## Finding the pressure at which SrWO4 (I4_1/a) reaches a given density

Using PBE in the unnamed code, we search for the pressure at which the density of SrWO4 (I4_1/a) lies within 0.03 g/cm³ of 6.29 g/cm³. Only the settings 0, 2, 4, 6 and 8 GPa are open to calculation, so the search proceeds over this list alone.

The first run, at 0 GPa, gives 6.10 g/cm³. At this stage the value is too low. It is known that pressure raises the density, and so the setting 4 GPa should bring the value closer to the target. The run gives 6.45 g/cm³. A straight line through the last two runs reaches the target at about 2.2 GPa. The nearest available setting is 2 GPa, and it gives 6.28 g/cm³. The result is within the tolerance of the target, so we stop here, having made three runs.